# Determination of the biaxial strain in the (110) plane that gives Zr3HfO8 (I-42m) a specified density

The search concerns Zr3HfO8 (I-42m) and asks which biaxial strain in the (110) plane brings its density to 6.933 g/cm³, within 0.010 g/cm³. The answer is obtained from PBE calculations in VASP. Calculations are available only at -1.6, -0.8, 0, +0.8 and +1.6 %.

Starting at 0 %, the calculation gives 7.000 g/cm³.

The value obtained so far is too high. Since stretching a crystal usually lowers its density, the next setting is +0.8 %, which gives 6.935 g/cm³. The result meets the target of 6.933 g/cm³ within the tolerance, so the search stops after two runs.